### SiC (R3m): the strain along [0001] under uniaxial stress required for a given density

The strain along [0001] under uniaxial stress at which the density of SiC (R3m) reaches 3.25 g/cm³, within 0.01 g/cm³, was determined by calculations with PET-OMAD-S+D3(BJ) in UPET. No runs can be made at settings other than -1.6, -0.8, 0, +0.8 and +1.6 %.

First, a run at 0 % was made, giving 3.27 g/cm³.

So far the value is too high. The next setting, +1.6 %, was picked on the side indicated by the fact that stretching a crystal usually lowers its density, and it gave 3.23 g/cm³.

A straight line through the last two runs reaches the target at about +0.80 %. The nearest available setting, +0.8 %, was run next and gave 3.25 g/cm³.

With this result the target of 3.25 g/cm³ is reached within the tolerance, and the search was ended after three runs.